The target is a maximum atomic spin moment of 1.750 μB for Mn3Fe3GeSn (P-6m2), within 0.008 μB. The setting to vary is the pressure. Each run uses LDA in SIESTA 5.4.2. Relaxation of the structures was done earlier, with PBEsol. The choice of setting is limited to 0, 2.5, 5 and 10 GPa.

Start at 0 GPa. The result is 1.774 μB.

The first value was too high, and it came from an end setting. Only one direction is open. The next run uses 5 GPa and gives 1.693 μB.

From the last two runs, a straight line puts the target at about 1.5 GPa. The nearest setting is 2.5 GPa. There we get 1.733 μB.

The target 1.750 μB lies between the results for 0 GPa and 2.5 GPa. Neither result is within the tolerance. The closest is 2.5 GPa, with 1.733 μB. A straight line between the two results reaches the target at about 1.5 GPa.